The task is to find which of 12 sheets that contain selenium has a minimum direct gap of 0.70 eV, within 0.03 eV. The minimum direct gap is calculated for one candidate at a time, with PBE+D3(BJ) in GPAW. Each candidate has already had its mean nearest-neighbour distance calculated, and these earlier results are summarised below.

```
candidate                      form  mean nearest-neighbour distance (Å)
P2Se3                      3 layers                               2.3063
PtSeS          parallel, Se over Pt                               2.4440
PdPtTe2Se2             single layer                               2.5878
W2TeSe3                single layer                               2.5664
HfPtSe3S                   4 layers                               2.5152
SnSe2       turned 180°, Se over Se                               2.7224
Bi2TeSe2       parallel, Se over Te                               2.9423
Mo2TeSe2S              single layer                               2.4934
SbAsTeSe2   turned 180°, Se over Te                               2.7708
Bi2Se3      turned 180°, Se over Se                               2.8983
NbSe2Br2                   2 layers                               2.5435
Ga3InSe4                   2 layers                               2.4973
```

To decide which candidate to try, we rely on earlier results for sheets that contain selenium, in which those with a larger mean nearest-neighbour distance mostly have a smaller minimum direct gap.

1. PtSeS is calculated first, and its minimum direct gap is 1.13 eV.
2. Since the result is above the target, we turn to a crystal with a larger mean nearest-neighbour distance, namely SnSe2 (2.7224 Å). It gives 0.98 eV.
3. The value is too high. A larger mean nearest-neighbour distance should help, so we take Bi2Se3, whose mean nearest-neighbour distance is 2.8983 Å, and obtain 0.80 eV.
4. That is too high, so the next candidate should have a larger mean nearest-neighbour distance: Bi2TeSe2, with 2.9423 Å, which gives 0.71 eV.

The search is thus finished after four runs, since this crystal is the one we set out to find.